# Pressure required for a given lattice parameter b in Co3Pd2PtO6 (C2/m)

At which pressure does the lattice parameter b of Co3Pd2PtO6 (C2/m) reach 2.8246 Å, within 0.0030 Å? This is determined by calculations with PW91 in SIESTA. No settings other than 0, 2.5, 5 and 10 GPa can be run.

The search begins at 0 GPa, which gives 2.8550 Å. Because pressure usually shortens the lattice parameters, and the value obtained so far is too high, the search was moved to 5 GPa. This run gave 2.8265 Å. Result accepted: 5 GPa gives 2.8265 Å, after two runs in all.